## On the biaxial strain in the (010) plane at which CaMgMo2N6 (Cm) attains a set in-plane stress

The biaxial strain in the (010) plane is to be found at which CaMgMo2N6 (Cm) has an in-plane stress of −1.117 GPa, within 0.300 GPa. Calculations are done with PET-OMAD-S in UPET. Calculations are possible at -2, -1, +1 and +2 % and at no other setting.

The search begins at +2 %, which gives 2.422 GPa.
The value so far is too high. Since more stretching needs more tensile stress, −1 % was run next. It gave −1.315 GPa.
This is close enough to the target. The search was completed in two runs.
Exactly −1.117 GPa would be expected at about −0.84 %, interpolating between runs.